I looked for the biaxial strain in the (001) plane at which the band gap of LuAlGa2O6 (Cm) reaches 2.891 eV, within 0.040 eV, by calculating it with PBE in Quantum ESPRESSO 7.5. Only -3, -1.5, 0, +1.5 and +3 % can be used as settings.

I started at 0 %, which gives 2.706 eV. Because the result is too low and a single point gives no direction, the next run was at −1.5 %. It yields 2.911 eV. That is close enough to the target of 2.891 eV, and no further runs were needed. An interpolation between the runs places exactly 2.891 eV at about −1.35 %.